Task: tune the strain along [0001] under uniaxial stress until Si4SnC5 (R3m) has a minimum direct gap of 2.700 eV, within 0.010 eV. All runs are GFN1-xTB in tblite 0.8.0. The available settings are limited to -1.6, -0.8, 0, +0.8 and +1.6 %, and the answer must be sought among these.

Run 1 at -0.8 % gives 2.655 eV. That falls short, but one run isn't enough to pick a direction. At +0.8 % we get 2.555 eV. The linear estimate says about -1.52 %. We ran the nearest available setting, -1.6 %, and got 2.699 eV. That is within the tolerance, so the search stops here after three runs.